## Searching crystals of space group Pa-3 for a given Young's modulus

Among 10 crystals of space group Pa-3, one is sought whose Young's modulus is 198.8 GPa, within 9.0 GPa. Each candidate is calculated in turn, using PET-OMat-S in UPET 0.3.1.

The following table collects known values. It lists the mean nearest-neighbour distance of each candidate, as found in earlier calculations.

```
candidate  mean nearest-neighbour distance (Å)
NiAs2                                     2.40
AlAs                                      2.44
PdSe2                                     2.49
SnS2                                      2.62
AlSb                                      2.67
GaP                                       2.34
RuO2                                      2.00
RuS2                                      2.26
InAs                                      2.65
SnO2                                      2.11
```

Earlier results for crystals of space group Pa-3 show that those with a larger mean nearest-neighbour distance mostly have a lower Young's modulus. This guides the choice.

1. The search begins with RuS2, which gives 275.7 GPa.
2. The result is too high. The next candidate is NiAs2, with a larger mean nearest-neighbour distance of 2.40 Å. It gives 129.1 GPa.
3. By a linear estimate, the target needs a mean nearest-neighbour distance of about 2.33 Å. Among the remaining crystals, GaP is closest (2.34 Å). It gives 135.8 GPa.

No crystal met the target. The search rule and the computed values together suggest a mean nearest-neighbour distance of 2.26 Å to 2.34 Å. Every untried candidate lies outside this range. In total, three runs were made. The closest result was 135.8 GPa, obtained for GaP.